Tuning the volume per atom of Sr2TiSnO6 (I4/m) by strain along [001] under uniaxial stress

The strain along [001] under uniaxial stress is sought at which Sr2TiSnO6 (I4/m) has a volume per atom of 13.201 Å³, with a tolerance of 0.008 Å³. Calculations with PBE in CP2K 2026.2 decide the question. Calculations are available only at the following settings: 0, +1, +2 and +3 %.

The search begins at 0 %, where the value obtained is 13.152 Å³. The setting +2 % is chosen next, since the value so far is too low and stretching a crystal usually gives it more volume. The calculation at +2 % gives 13.257 Å³.

Assuming a straight line through the last two results, the target lies near +0.9 %. The run is made at the closest available setting, +1 %, and gives 13.205 Å³. The result lies within the tolerance, so the search ends here.